Search among crystals that contain silicon for a specified minimum direct gap

This memo reports a search among 12 crystals that contain silicon for one with a minimum direct gap of 3.365 eV, to within 0.200 eV. Candidates are calculated one after another with PBEsol using VASP. Below are the candidates with their mean nearest-neighbour distance, obtained in earlier calculations.

| candidate | structure | mean nearest-neighbour distance (Å) |
|---|---|---|
| YAlSi2O7 | C2 | 1.7050 |
| Si3CO8 | P3m1 | 1.5016 |
| SiGeSn2O8 | Cmmm | 1.8646 |
| HfTi2SiC4 | P3m1 | 1.9783 |
| Cs2SiSe4 | C2/m | 2.6557 |
| SiPb6O8 | P6_3mc | 2.0050 |
| Ti3SiC4 | P-43m | 1.9562 |
| SiGe5N8 | R-3m | 1.9065 |
| SiSn2PbO8 | I-4m2 | 1.8802 |
| Hf2SiGe3N8 | Cm | 1.9353 |
| Si5SnN8 | F-43m | 1.8564 |
| HfSiO4 | P-3m1 | 1.7397 |

Earlier results for crystals that contain silicon show that those with a larger mean nearest-neighbour distance mostly have a smaller minimum direct gap. This guides the choice of candidates.

1. Ti3SiC4 was calculated first and gives 0.646 eV.
2. Too low. Moving to a smaller mean nearest-neighbour distance, the next candidate is Si3CO8 (1.5016 Å), which gives 5.085 eV.
3. The next choice follows a straight line through the last two results, which reaches the target at a mean nearest-neighbour distance near 1.6777 Å. Nearest remaining is YAlSi2O7 (1.7050 Å), with 4.856 eV.
4. With the result too high, the search moves to Hf2SiGe3N8, whose mean nearest-neighbour distance is 1.9353 Å, a larger value. It yields 1.249 eV.
5. A straight line through the last two results puts the target at a mean nearest-neighbour distance of about 1.8002 Å. Of the remaining candidates, Si5SnN8 comes nearest (1.8564 Å), and it gives 3.390 eV.

That matches the target of 3.365 eV, and the search ends after five runs.